## Locating a chosen shear modulus within crystals of the Cu3Au type that contain copper

I looked for a crystal among 13 crystals of the Cu3Au type that contain copper with a shear modulus of 41 GPa, within 2 GPa, calculating the shear modulus for one candidate at a time with EAM in LAMMPS 22 Jul 2025. From earlier calculations, I have the following values of mean nearest-neighbour distance for the candidates.

```
candidate  mean nearest-neighbour distance (Å)
NiCu3                                     2.54
Co3Cu                                     2.52
CoCu3                                     2.54
Al3Cu                                     2.80
FeCu3                                     2.56
CuAu3                                     2.79
Ni3Cu                                     2.51
Cu3Au                                     2.65
Cu3Pd                                     2.62
Cu3Pt                                     2.56
Cu3Ag                                     2.66
AlCu3                                     2.57
CuPt3                                     2.70
```

Among crystals of the Cu3Au type that contain copper, a larger mean nearest-neighbour distance has mostly gone with a lower shear modulus in earlier results, and I chose candidates accordingly.

The first candidate is NiCu3, whose shear modulus comes out as 61 GPa.

Since the result exceeds the target, the next candidate has a larger mean nearest-neighbour distance. I took Cu3Ag (2.66 Å) and obtained 49 GPa.

The value is above the target. Moving to a larger mean nearest-neighbour distance, I calculated CuPt3, whose mean nearest-neighbour distance is 2.70 Å, and found 75 GPa.

This does not follow the rule of thumb: CuPt3 lies further from the target. The mean nearest-neighbour distance alone therefore does not decide the result, and I continued. To bring the result down, I turned to Al3Cu, which has a larger mean nearest-neighbour distance of 2.80 Å. Its result is 40 GPa.

That is within the tolerance of the target, and I stopped the search at this crystal.